Question: which of 8 crystals that contain indium reaches a formation energy of −0.43 eV/atom, within 0.08 eV/atom? I answer it one calculation at a time, with r2SCAN in VASP 6.6.1. Each candidate's volume per atom, taken from earlier calculations, is shown below.

```
candidate      structure  volume per atom (Å³)
YInO3                 Pm                12.981
HfIn4Si2GeO14         Cm                12.983
GaInTe2             R-3m                27.802
AlGa2In3P6            Pm                22.867
In4AsP3             Amm2                26.402
In2CdSnP4          I-42m                25.623
In2CdO4           spinel                14.010
GaInO3              Pnma                10.584
```

Previous results for crystals that contain indium link volume per atom and formation energy. Those with a larger volume per atom mostly have a higher formation energy, and I choose on that basis. Starting with In2CdO4: −1.72 eV/atom. That is below the target. Next is In2CdSnP4, with a larger volume per atom of 25.623 Å³. Result: −0.27 eV/atom. The last two results, joined by a straight line, point to a volume per atom of about 24.342 Å³. I pick AlGa2In3P6, at 22.867 Å³, and get −0.46 eV/atom. This is the crystal I was looking for.